LiSbSe2 (I4_1/amd): setting the in-plane stress by means of the biaxial strain in the (100) plane

To determine the biaxial strain in the (100) plane at which LiSbSe2 (I4_1/amd) attains an in-plane stress of 1.7 GPa, within 0.2 GPa, a series of r2SCAN calculations was carried out in VASP 6.6.1. Calculations are available only at -1.5, -0.75, +0.75 and +1.5 %, so the search is confined to these settings.

The search begins at +0.75 %, where the value is 0.8 GPa.
Because more stretching needs more tensile stress, a result that is too low points to the side of the range where +1.5 % lies, and the run at that setting gave 1.6 GPa.
This lies within the tolerance, and the search ended there.